# Matching a target electron affinity across films with (11-20) faces

Among 10 films with (11-20) faces, we look for an electron affinity of 2.982 eV, within 0.080 eV. One candidate at a time, vdW-DF-cx calculations in SIESTA 5.4.2 give the electron affinity. The crystal structures used here are relaxed beforehand with PBEsol.

Earlier calculations give the band gap for every candidate, as the following table shows.

| candidate | crystal structure | film | band gap (eV) |
|---|---|---|---|
| SnC(11-20) | wurtzite | 3.5 Å, H-capped | 3.884 |
| Al2AsP(11-20) | R3m | 7.9 Å | 1.225 |
| GaBSbN(11-20) | P3m1 | 3.4 Å | 1.514 |
| SnPbSeS(11-20) | R3m | 6.3 Å | 0.373 |
| CdPbSeS(11-20) | R3m | 6.1 Å | 2.082 |
| AlAuTe2(11-20) | R3m | 8.9 Å | 1.369 |
| Hf2TiSi3C6(11-20) | – | 10 Å, Ti at the surface | 0.542 |
| AlGa4P5(11-20) | R3m | 5.8 Å | 0.356 |
| Li2NbBiO6(11-20) | R-3 | 5.2 Å | 1.118 |
| MgS2(11-20) | R-3m | 7.9 Å | 1.173 |

Earlier results for films with (11-20) faces suggest a rule of thumb. If the band gap is larger, the electron affinity is mostly smaller, and this steers the search. Our first calculation, for AlGa4P5(11-20), yields 4.981 eV. This is too high, so we move to a crystal with a larger band gap: CdPbSeS(11-20), with 2.082 eV. It gives 3.034 eV. That makes this crystal the one we want, and we stop here.